**Finding the strain along [001] under uniaxial stress that gives Si7Ge (Pm) a chosen density**

The density of Si7Ge (Pm) is to be brought to 2.784 g/cm³, within 0.004 g/cm³, by a suitable choice of strain along [001] under uniaxial stress. The calculations use r2SCAN in VASP 6.6.1. Only the settings -2.4, -1.2, 0, +1.2 and +2.4 % are available for runs.

At 0 %, the first run yields 2.740 g/cm³. Here the value is too low, and stretching a crystal usually lowers its density. This points to −1.2 % as the next setting, which yields 2.762 g/cm³. Following a straight line through the last two runs, the target lies near −2.4 %. The next run uses −2.4 %, the nearest setting, and gives 2.783 g/cm³. This is within the tolerance of the target, so the search ends after three runs.